Tuning the band gap of Sb2TeSe2 (R-3m) by strain along [0001] under uniaxial stress

At which strain along [0001] under uniaxial stress does the band gap of Sb2TeSe2 (R-3m) come to 0.85 eV, within 0.01 eV? The question is addressed by calculations with B3LYP+SOC, carried out in the unnamed code. Structural relaxation preceded the calculations and was carried out with HSE06+D3. Because the runs were restricted to -2, -1, 0, +1 and +2 %, intermediate settings are not considered here.

A first calculation is made at 0 % and gives 0.98 eV.

This is above the target, and a single run does not show in which direction to move, so a second run is made at +1 %. It gives 1.03 eV.

From a straight line through the latest two points, the target is expected at about −2.6 %. The next run therefore uses −2 %, the closest available setting, and yields 0.85 eV.

That value is acceptable, and the search is complete.